Matching a wanted density within a set of crystals of space group P-4m2

Among 10 crystals of space group P-4m2, one was sought whose density came to 6.7 g/cm³, to within 0.1 g/cm³. The candidates were calculated one by one with SCAN, using VASP. Already known for all candidates was the mean atomic mass, as shown in the following table.

```
candidate  mean atomic mass (u)
GeC3                      27.17
HgCdSe2                  117.74
LiZr2Sb3                  92.44
In2AsN                    79.64
Ga2AsN                    57.09
B2AsN                     27.64
GaAlP2                    39.66
Al2AsN                    35.72
BSbN2                     40.15
AlIn5P6                   65.58
```

In choosing among the candidates, use was made of earlier results for crystals of space group P-4m2: those with a higher mean atomic mass had mostly shown a higher density.

For BSbN2, the first candidate, the density was 6.4 g/cm³. Too low a value led to Ga2AsN, whose mean atomic mass of 57.09 u was higher. The calculation gave 5.8 g/cm³. The calculation for Ga2AsN went against the rule of thumb and led away from the target. Evidently more than the mean atomic mass mattered. The search went on. As the value was below the target, AlIn5P6 was calculated next, having a higher mean atomic mass, 65.58 u. It gave 4.4 g/cm³. Contrary to the rule of thumb, AlIn5P6 gave a value further from the target. The mean atomic mass was thus not the only factor, and the search continued. As the value was below the target, HgCdSe2 was calculated next, having a higher mean atomic mass, 117.74 u. It gave 6.8 g/cm³. The crystal examined last was accordingly the one being looked for.